Tuning the density of KLaS2 (R-3m) by share of K replaced by Cs

This section determines the share of K replaced by Cs for which the density of KLaS2 (R-3m) is 4.409 g/cm³ within 0.040 g/cm³. All runs use PBEsol in VASP 6.6.1. Runs are available at 0, 33.3, 66.7 and 100 % and at no intermediate or further settings.

At 66.7 %, the first calculation gives 4.125 g/cm³. The value is below the target, and the direction of change is not yet known, so a second run is done at 0 %, giving 3.568 g/cm³.

Since the last step was in the wrong direction, 100 % on the other side is tried next. The result is 4.425 g/cm³. This is within the tolerance, so the search ends after three runs.